**Which pressure gives YSc2Al2GaN6 (C2) the wanted lattice parameter a**

I search for the pressure at which the lattice parameter a of YSc2Al2GaN6 (C2) comes to 5.357 Å, accepting a deviation of 0.001 Å. Each run is a PBE calculation in Quantum ESPRESSO 7.5. For the calculations, I am limited to 0, 2, 4 and 6 GPa.

Starting at 0 GPa, I get 5.387 Å. The result is too high. I know that pressure usually shortens the lattice parameters, so the next setting is 4 GPa. It gives 5.369 Å. From the last two points, a straight line gives roughly 6.7 GPa. The closest setting I can use is 6 GPa, and it gives 5.357 Å. The result lies within the tolerance, and I end the search.

The following table gathers the runs in sequence, from the first to the last.

| pressure (GPa) | a (Å) |
|---|---|
| 0 | 5.387 |
| 4 | 5.369 |
| 6 | 5.357 |